For YRu2ReSi2 (Cmmm), the question is which strain along [100] under uniaxial stress brings the transverse strain to 0.285 %, within 0.060 %. Runs with SevenNet-0 in SevenNet settle it. Calculations are available only at the following settings: -2, -1, +1 and +2 %.

A first calculation at +2 % yields -0.560 %. The value so far is too low. Since a crystal that is stretched in one direction usually shrinks across it, the next setting lies on the side that corrects this, and it is +1 %. It gives -0.280 %. A straight line through the last two runs reaches the target at about -1.0 %. The nearest setting available is -1 %, which gives 0.289 %. This is close enough to the target, and no further run is needed.